**Finding the biaxial strain in the (010) plane that gives Mg3Zn5Se7S (Pm) the wanted mean nearest-neighbour distance**

Goal: find the biaxial strain in the (010) plane that brings the mean nearest-neighbour distance of Mg3Zn5Se7S (Pm) to 2.4363 Å, give or take 0.0030 Å. Method: PBE, code: VASP. The setup allows runs at -3, -1.5, 0, +1.5 and +3 % and at nothing in between.

We start at -1.5 % and get 2.4549 Å.

Our last value was too high, and since stretching a crystal usually moves its atoms apart, we know where to look next. The run at -3 % gives 2.4382 Å.

This is close enough to the target of 2.4363 Å, and the search stops after two runs.